Search over thickness of a film with (110) faces for a chosen electron affinity in AlN (zinc blende)

Search over the thickness of a film with (110) faces for AlN (zinc blende), target electron affinity 2.658 eV, tolerance 0.030 eV. Method r2SCAN+D3(BJ), program GPAW 26.7.0. The crystal structures were relaxed beforehand with PBE. Only the following settings are open for runs: 4.7, 7.8, 10.9 and 14 Å.

The first calculation, at 4.7 Å, yields 3.302 eV. The starting setting was the end of the available range, and its value was too high. The search can move in one direction only. Next: 7.8 Å, giving 2.877 eV. Same direction, further: run at 10.9 Å, giving 2.729 eV. Not yet far enough. Continuing in the same direction to 14 Å gives 2.656 eV. The target was 2.658 eV, and this result is within tolerance. Done.